# Target maximum zone-centre phonon frequency without LO shift for CdHgSeS (P3m1): search over biaxial strain in the (0001) plane

At which biaxial strain in the (0001) plane does the maximum zone-centre phonon frequency without LO shift of CdHgSeS (P3m1) reach 258.37 cm⁻¹, within 0.60 cm⁻¹? Calculations with PBEsol in GPAW 26.7.0 answer this. Each run must use one of the following settings: -2.4, -1.6, -0.8 and 0 %.

Run 1 at -0.8 %: 254.29 cm⁻¹. The value is too low. With only one run the direction is unknown, so the next run probes 0 % and gives 250.26 cm⁻¹.

From a straight line through the last two results, the target lies near -1.61 %. At -1.6 %, the closest available setting, the result is 258.53 cm⁻¹. The tolerance is met, which completes the search after three runs.

The table below lists all runs described above, in the order in which they were made.

\begin{tabular}{lr}
\hline
strain (\%) & max. phonon at Γ, no LO shift (cm⁻¹) \\
\hline
-0.8 & 254.29 \\
0 & 250.26 \\
-1.6 & 258.53 \\
\hline
\end{tabular}